In this example, runs with PBEsol in VASP are made at different settings of thickness of a film with (0001) faces until the band gap of Ga2O3 (R-3c) lies within 0.009 eV of 2.791 eV. Runs can be carried out at 6.7, 9, 11.2 and 13.4 Å, and at no other setting.

We begin at 11.2 Å, which yields 2.808 eV. The result exceeds the target, but from one run alone the direction of change is unknown. A second run at 13.4 Å gives 2.785 eV. The target is reached within the tolerance after two runs, and the search ends here.